Let me now determine at which share of Al replaced by B the volume per atom of Al5InN6 (Cm) equals 8.855 Å³ to within 0.200 Å³. I calculate it with PBEsol, running Quantum ESPRESSO 7.5. For this question I work with the settings 0, 20, 60, 80 and 100 % only, because those are the ones at which a run can be done.

To start, I take 80 % and get 7.912 Å³.

So far the result is too low, but one point alone does not show the direction. At 60 % I obtain 8.730 Å³.

The result lies within the tolerance of the target, so I am done after two runs.